A target maximum zone-centre phonon frequency without LO shift among crystals of space group P6_3/mmc

Let's find which of 12 crystals of space group P6_3/mmc reaches a maximum zone-centre phonon frequency without LO shift of 301 cm⁻¹, within 20 cm⁻¹. The maximum zone-centre phonon frequency without LO shift of each candidate comes from LDA in SIESTA, one at a time.

So before starting, here is the bulk modulus of each candidate, as found in earlier calculations.

| candidate | bulk modulus (GPa) |
|---|---|
| GaS | 37.67 |
| LiTaO2 | 180.07 |
| NaTaO2 | 183.03 |
| InCuO2 | 143.39 |
| Na3Sb | 23.12 |
| HfSe2 | 46.35 |
| Sn | 46.23 |
| Na3As | 26.72 |
| InSe | 34.36 |
| WSe2 | 63.73 |
| Si | 93.54 |
| InS | 37.19 |

Earlier results for crystals of space group P6_3/mmc show that those with a higher bulk modulus mostly have a higher maximum zone-centre phonon frequency without LO shift. That gives us a way to choose the next candidate.

Let's begin with InSe. Its maximum zone-centre phonon frequency without LO shift is 236 cm⁻¹. We're under the target, so the next candidate should have a higher bulk modulus. HfSe2 has 46.35 GPa, and it comes out at 231 cm⁻¹. Against what the rule of thumb suggests, HfSe2 takes us further from the target, which shows the bulk modulus isn't the whole story. We're under the target, so the next candidate should have a higher bulk modulus. WSe2 has 63.73 GPa, and it comes out at 307 cm⁻¹. This is close enough to the target of 301 cm⁻¹, so the search can stop with this crystal.